What biaxial strain in the (001) plane gives Cd2SeS (P-4m2) the mean nearest-neighbour distance we want?

We want the biaxial strain in the (001) plane at which Cd2SeS (P-4m2) has a mean nearest-neighbour distance of 2.5940 Å, to within 0.0010 Å, and we find it with vdW-DF-cx calculations in SIESTA. The possible settings are -3, -1.5, 0, +1.5 and +3 %. Runs at other values are not an option.

A first calculation at +1.5 % yields 2.5899 Å. With the current value too low, we can use a simple physical fact. Stretching a crystal usually moves its atoms apart. Following this, the search moves to +3 % and obtains 2.5964 Å. The target of 2.5940 Å turns out to lie in a gap between two neighbouring settings, +1.5 % and +3 %. Neither result is within the tolerance, so no setting qualifies. The closer one is +3 %, with 2.5964 Å, and a straight-line estimate between them places the target at about +2.4 %.